At what strain along [0001] under uniaxial stress does ThBi (R-3m) reach a mean nearest-neighbour distance of 3.3723 Å, within 0.0030 Å? To find out, I run calculations with PBEsol in the unnamed code. For reference, the settings that can be run are -2, -1, 0, +1 and +2 %. Values in between cannot be computed directly.

First run: at +2 %, the value is 3.3879 Å. So far the result is too high. It is known that stretching a crystal usually moves its atoms apart. That points to +1 % as the next setting, and it gives 3.3727 Å. This lies within the tolerance of the target, so the search ends here.